The aim is to identify the biaxial strain in the (111) plane for which the volume per atom of ZnSe (zinc blende) equals 23.5 Å³ to within 0.1 Å³. This is addressed by calculations with GPAW at the PBE+D3(BJ) level. Runs can be carried out at 0, +1, +2 and +3 % and at no other settings.

A first run at 0 % gives 22.5 Å³. It is known that stretching a crystal usually gives it more volume. With the value so far too low, +1 % was therefore calculated next, giving 22.9 Å³. The previous step went in the right direction but not far enough. The next calculation is therefore performed further on, at +2 %, and gives 23.2 Å³. A linear estimate from the last two runs places the target at about +3.0 %. The calculation is therefore performed at +3 %, the closest available setting, and yields 23.5 Å³. This result meets the target within the tolerance. The search was accordingly concluded, four runs having been made in all.